The question: at which biaxial strain in the (0001) plane does the mean nearest-neighbour distance of GaBSbAs (R3m) reach 2.2358 Å, within 0.0010 Å? We answer it with PBEsol calculations in VASP. Only 0, +0.8, +1.6 and +2.4 % can be used as settings.

At 0 %, the first run gives 2.2220 Å.

We try +1.6 % next, because the value is too low and stretching a crystal usually moves its atoms apart. The run gives 2.2361 Å.

The tolerance is met, and no further run is needed.